Search over biaxial strain in the (110) plane for a chosen in-plane stress of TiO2 (I4_1/amd)

At which biaxial strain in the (110) plane does the in-plane stress of TiO2 (I4_1/amd) come to −2.1 GPa, within 0.2 GPa? The search answers this with Buckingham calculations in LAMMPS 22 Jul 2025. Calculations are available only at -1, -0.5, +0.5 and +1 %.

Run 1 is at −0.5 % and gives −1.0 GPa.

A result that is too high calls for a change of setting. The change is chosen because more stretching needs more tensile stress. −1 % is taken next. It yields −2.1 GPa. The target of −2.1 GPa is reached within the tolerance. The search ends after two runs.